## On the pressure required for a given minimum direct gap in WSiGeO6 (P2)

Using VASP 6.6.1 and r2SCAN, a series of runs was performed on WSiGeO6 (P2) to locate the pressure at which its minimum direct gap equals 2.81 eV within 0.02 eV. The geometries were taken from an earlier relaxation performed with rev-vdW-DF2. Results can be obtained at 0, 3, 6 and 9 GPa, but not at intermediate or further settings.

The search begins at 0 GPa, where the result is 3.08 eV.

With the first run at the outermost setting and its value too high, only settings on the opposite side are left to consider. The next run, at 6 GPa, gives 2.80 eV.

This value meets the target within the tolerance, and the search is therefore complete.